We want the share of S replaced by Se at which Na3BS3 (C2/c) has a band gap of 2.12 eV, with a tolerance of 0.03 eV. Each run is a PBEsol calculation in VASP 6.6.1. Runs can be done at 0, 33.3, 66.7, 83.3 and 100 %, and at no other setting.

At 0 %, the first run gives 2.47 eV. The result of the first run, made at the edge of the range of settings, was above the target. This leaves settings on one side only. Of these, 33.3 % is run next, with the result 2.30 eV. A linear estimate from the last two runs puts the target near 69 %. We use the closest available setting, 66.7 %. It gives 2.14 eV. This is within the tolerance, so the search ends.